Goal: find the pressure that brings the density of NaF (rock salt) to 3.01 g/cm³, give or take 0.02 g/cm³. Method: r2SCAN, code: VASP. The setup allows runs at 0, 2, 4 and 8 GPa and at nothing in between.

The first run, at 0 GPa, gives 2.90 g/cm³. The current result is too low. It helps to recall that pressure raises the density. Following that, we moved to 4 GPa, with a result of 3.10 g/cm³. The linear estimate from the two latest results is about 2.2 GPa. At 2 GPa, the nearest available setting, the result is 3.00 g/cm³. That is within the tolerance, so the search ends here.